Finding a crystal with a given volume per atom among crystals that contain indium

Our task is to find a crystal. It should have a volume per atom of 26.5 Å³, within 1.0 Å³. The candidates are 11 crystals that contain indium, and we calculate them one by one with PBE in VASP.

The table below lists the mean atomic mass of every candidate. These values are already known.

```
candidate         structure  mean atomic mass (u)
Ga2InP3              I4/mmm                  57.9
TaInS3     cubic perovskite                  78.4
CsIn              CsCl type                 123.9
In8H                  I-4m2                 102.2
InTe2              I4_1/amd                 123.3
InP3                 I4/mmm                  51.9
InGe2O2              P4/mmm                  58.4
AlIn3Sb2             P4/mmm                 102.5
NbIn2S3               P-4m2                  69.8
In3Se                P4/mmm                 105.9
NbIn4P3              P6/mmm                  80.6
```

Here is a useful pattern from earlier results. Among crystals that contain indium, the volume per atom is mostly larger when the mean atomic mass is higher. This guides the search.

The search starts at NbIn2S3. There the volume per atom is 21.3 Å³.

This falls short of the target. Next we look for a higher mean atomic mass. We take NbIn4P3, whose mean atomic mass is 80.6 u. It yields 27.0 Å³.

This is the crystal we were looking for. The search stops here.